The question was which of 8 crystals that contain cadmium had a longitudinal speed of sound of 6.3 km/s, within 0.1 km/s. The longitudinal speed of sound was calculated with SevenNet-0 in SevenNet, one candidate at a time.

The table below lists the volume per atom of the candidates, taken from earlier calculations.

```
candidate	structure	volume per atom (Å³)
Cd4TeSeS2	P1	29.466
ZnCdO2	R3m	14.623
Cd4Hg4SeS7	Pm	27.147
Cd3Pb3Te3Se2S	Cm	28.562
MgCdW2O8	P2	12.414
Mg4Cd3O7	Imm2	14.176
Mg3CdO4	P2/m	10.761
MgZn2Cd2O5	Cm	14.055
```

Among crystals that contain cadmium, a larger volume per atom had mostly gone with a lower longitudinal speed of sound in earlier results. The choice of candidates followed this trend. Starting with Mg3CdO4 (P2/m), the calculation gave 7.0 km/s. This was too high, so a crystal with a larger volume per atom was taken next: ZnCdO2, whose volume per atom was 14.623 Å³. It gave 4.9 km/s. A linear estimate from the last two results placed the target near a volume per atom of 12.048 Å³. The closest remaining candidate was MgCdW2O8, with 12.414 Å³, which gave 5.1 km/s. The search ended without a match. Taken together with the rule that had guided it, the results indicated that the desired crystal would have its volume per atom between 10.761 Å³ and 12.414 Å³, yet none of the candidates still untried fell within that range. The nearest value obtained was that of Mg3CdO4 (P2/m), at 7.0 km/s.